The task is to find, among 16 crystals of space group Cm, one whose volume per atom is 12.194 Å³ to within 0.700 Å³. Each candidate is calculated in turn with MACE-MPA-0 in MACE 0.3.16. The mean atomic mass of all candidates is known beforehand and is given in the table.

| candidate | mean atomic mass (u) |
|---|---|
| GaIn3As4 | 89.23 |
| AlGa2InP3N | 48.52 |
| Al2GaIn4BSb8 | 97.99 |
| Ti2Al3Cu | 40.04 |
| Sc2GaInSiO8 | 33.12 |
| AlGa2BP4 | 37.64 |
| Ga4TeSeS2 | 68.70 |
| Ga2In4As3P3 | 76.37 |
| Al3In2As4P | 64.12 |
| AlGa3P2N2 | 40.76 |
| Ni3Cu5 | 61.73 |
| SrZr2PbO6 | 57.33 |
| YGaN2 | 46.66 |
| AlGa3AsN3 | 44.14 |
| Fe4NiPd3B8 | 42.99 |
| GaInBSb3 | 93.44 |

The search is guided by a trend seen in earlier results for crystals of space group Cm, where a higher mean atomic mass mostly goes with a larger volume per atom.

1. The first candidate is AlGa2BP4, and its volume per atom comes out as 18.456 Å³.
2. The result is above the target, so the next candidate should have a lower mean atomic mass. We take Sc2GaInSiO8, whose mean atomic mass is 33.12 u, and get 11.738 Å³.

This crystal meets the target of 12.194 Å³ within the tolerance, so it is the one we were looking for. The search took two runs.